For SiGeSn2 (P-4m2), the strain along [110] under uniaxial stress is sought at which the volume per atom equals 29.100 Å³ within a tolerance of 0.010 Å³. The calculations use PBE in CP2K. At settings other than -1, -0.5, 0, +0.5 and +1 %, no runs could be done.

The search begins at +0.5 %, where the result is 29.243 Å³.

The current result is too high, and stretching a crystal usually gives it more volume. This fixes the side on which the next setting is chosen. At 0 % the calculation gives 29.185 Å³.

A straight line fitted through the two latest points meets the target near -0.73 %. The closest setting available, -0.5 %, yields 29.131 Å³.

Drawing a straight line through the two most recent results gives an estimate of about -0.79 %. At the nearest available setting, -1 %, the value is 29.076 Å³.

The settings -1 % and -0.5 % are adjacent, and the target of 29.100 Å³ lies between their results, but neither result falls within the tolerance. The closer of the two is -1 %, with 29.076 Å³. Linear interpolation between them reaches the target at about -0.78 %.

The following table records each run in the sequence in which it was made.

| strain (%) | volume per atom (Å³) |
|---|---|
| 0.5 | 29.243 |
| 0 | 29.185 |
| -0.5 | 29.131 |
| -1 | 29.076 |